# Tuning the volume per atom of ScInCu2O4 (P-3m1) through the strain along [1-100] under uniaxial stress

At what strain along [1-100] under uniaxial stress does the volume per atom of ScInCu2O4 (P-3m1) reach 13.539 Å³, within 0.010 Å³? Calculations with MACE-MPA-0+D3(BJ) in MACE 0.3.16 answer the question. The calculations could be run only at -2, -1, 0, +1 and +2 %.

We start at 0 %. The result is 13.409 Å³. So far the value is too low. Physics tells us that stretching a crystal usually gives it more volume. That points the search toward +1 %. The run there gives 13.476 Å³. By a linear estimate, the target lies near +1.9 %. The next run uses the closest setting, +2 %. It returns 13.546 Å³. That counts as a match for 13.539 Å³. The search stops after three runs.